The target is an in-plane stress of −1.35 GPa for SnPb3Se4 (Cmmm), within 0.10 GPa. The setting to vary is the biaxial strain in the (001) plane. Each run uses PBE in GPAW 26.7.0. We can run the calculation at -1.5, -0.75, +0.75 and +1.5 % only.

We begin at −0.75 % and get −0.65 GPa.

The value so far is too high. We know that more stretching needs more tensile stress. So the next setting is −1.5 %. It gives −1.38 GPa.

The value lies within the tolerance, so we stop.

Interpolation between the runs puts exactly −1.35 GPa at about −1.469 %.